Which biaxial strain in the (0001) plane gives GaAlN2 (P3m1) an in-plane stress of −2.370 GPa, within 0.500 GPa, is the question here, and calculations with r2SCAN in GPAW settle it. Runs are available at -1, -0.5, +0.5 and +1 % and at no other settings.

At −1 %, the first calculation yields −4.700 GPa. The current result is too low, and more stretching needs more tensile stress. The next run therefore uses −0.5 % and yields −2.189 GPa. This meets the target of −2.370 GPa within the tolerance, so no further runs are needed. Between the runs, an interpolation places the exact value of −2.370 GPa at about −0.536 %.